Using MACE 0.3.16 with MACE-MPA-0, I determine which of 12 crystals that contain carbon has a density of 11.518 g/cm³, to within 0.300 g/cm³, by calculating one candidate after another.

The candidates and their known mean atomic masses:

```
candidate          mean atomic mass (u)
Cr3C2 (Pnma)                       36.0
Ta6AsCN4 (Pm)                     102.4
GeSn3C2 (Imm2)                     75.5
TaNb2VC2N2 (Pm)                    58.7
Si3SnC4 (P-43m)                    31.4
Hf2NbC2N (P3m1)                    81.3
Ti4In2CN (P-3m1)                   55.9
Hf2TiCN2 (I4/mmm)                  74.1
Zr2CN (P4/nmm)                     52.1
Ta3NbC2 (P2_1/m)                  110.0
ZrSi3Ge2C2 (Cm)                    43.1
Mn3SnC (Pm-3m)                     59.1
```

Guide for the search: among crystals that contain carbon, earlier results show that a higher mean atomic mass mostly comes with a higher density. For the first candidate, Hf2TiCN2, the result is 10.951 g/cm³. Since the result falls short of the target, I choose Hf2NbC2N, with a higher mean atomic mass of 81.3 u. It yields 11.338 g/cm³. The result is close enough to 11.518 g/cm³, so this crystal is my answer.